The target is an ionisation energy of 4.961 eV for MoTe2 (P6_3/mmc), with a tolerance of 0.007 eV. We vary the number of layers and compute each setting with rev-vdW-DF2 in Quantum ESPRESSO. The setup permits runs at 1, 2, 3 and 4 layers. No intermediate or further settings enter the calculation.

We start at 3 layers and obtain 4.992 eV. This is too high, and one run does not show which way to go, so we make a second run at 2 layers. It gives 5.037 eV. We turn back and try 4 layers instead. The result is 4.965 eV. This lies within the tolerance, and the search ends after three runs.